# Screening crystals with the wurtzite structure for a wanted lattice parameter c

We have 10 crystals with the wurtzite structure and want the one whose lattice parameter c is 7.3241 Å, within 0.0900 Å. Each candidate gets its own MACE-MPA-0+D3(BJ) calculation in MACE, one after another. We already know the mean atomic mass of all the candidates:

```
candidate  mean atomic mass (u)
ZnSe                      72.18
LiCl                      21.20
BeO                       12.51
BeTe                      68.31
AgBr                      93.89
AgCl                      71.66
CdS                       72.23
MgSe                      51.64
SiC                       20.05
AgI                      117.39
```

We lean on earlier results for crystals with the wurtzite structure here, which show that those with a higher mean atomic mass mostly also have a larger lattice parameter c.

1. First up is ZnSe, which gives 6.5745 Å.
2. Since that is too low, AgI, with a higher mean atomic mass of 117.39 u, is next. Result: 7.5981 Å.
3. Drawing a straight line through the last two points, the target should sit near a mean atomic mass of 105.29 u. The closest remaining candidate is AgBr, at 93.89 u, which gives 7.2630 Å.

That matches the target of 7.3241 Å, so this is the crystal the search was after.